## Target density among crystals of space group Cmmm

This page records a search among 10 crystals of space group Cmmm for a density of 5.525 g/cm³, with a tolerance of 0.090 g/cm³. Each candidate is calculated in turn with SevenNet-0 in SevenNet 0.13.0.

The following table lists the candidates together with their mean atomic mass, known beforehand.

| candidate | mean atomic mass (u) |
|---|---|
| Al6CoNiRu4 | 57 |
| RbNb2O5 | 44 |
| TiNbO4 | 34 |
| NiAgF4 | 40 |
| TiTaO4 | 49 |
| BaSrZr2O6 | 50 |
| TiVO4 | 27 |
| La3TiAl2O9 | 44 |
| Co3PdSi8 | 42 |
| CdCoF4 | 41 |

Earlier results for crystals of space group Cmmm show that those with a higher mean atomic mass mostly have a higher density, which guides the choice.

The first candidate is CdCoF4, and its density comes out as 4.875 g/cm³. Too low, then, so we look for a higher mean atomic mass and pick RbNb2O5 (44 u). The result is 5.448 g/cm³. This crystal is the one sought, which ends the search after two runs.